Which of the single layers that contain oxygen reaches the target electron affinity

We ask which of 11 single layers that contain oxygen has an electron affinity of 1.3 eV, within 0.2 eV, and calculate the electron affinity one candidate at a time with HSE06@PBE in GPAW 26.7.0. The crystal structures stem from an earlier PBE relaxation.

The table below lists the band gap of every candidate from earlier calculations.

| candidate | band gap (eV) |
|---|---|
| Bi2Se2O | 1.50 |
| SnO | 3.92 |
| ZnH2O2 | 4.26 |
| Be2SnSe6O | 2.28 |
| Sn2Pb2SO3 | 2.78 |
| CaZnH4O4 | 4.68 |
| BrO3 | 2.58 |
| CdH2O2 | 3.90 |
| PbO2 | 2.30 |
| Pb4SO3 | 2.59 |
| MoO2 | 1.67 |

Among single layers that contain oxygen, a larger band gap mostly goes with a smaller electron affinity, according to earlier results. The search uses this to pick the next candidate.

Our first calculation, on SnO, returns 2.1 eV.

Too high. The next candidate, ZnH2O2, has a larger band gap (4.26 eV) and yields 1.4 eV.

The search therefore ends with this crystal after two runs.